### Target volume per atom of InAs (zinc blende): scan over share of As replaced by Bi

Calculations with PBEsol in the unnamed plane-wave code were run for InAs (zinc blende) to find the share of As replaced by Bi giving a volume per atom of 37.013 Å³, within 0.500 Å³. Runs were limited to 0, 25, 50, 75 and 100 %, and the answer was sought among these settings only.

Starting at 75 %, the calculation returned 35.296 Å³. Because the value was too low and one run could not tell the direction, the next run was placed at 25 %. It gave 30.453 Å³.

A linear estimate from the last two runs put the target at about 93 %, so we ran at 100 %, the closest setting available. It gave 37.949 Å³. The results for 75 % and 100 % lay on opposite sides of 37.013 Å³, and these two settings are next to each other in the list, so no further setting was left to try. Neither result was within the tolerance. The closest was 100 %, giving 37.949 Å³, and a straight-line estimate between them came to about 91 %.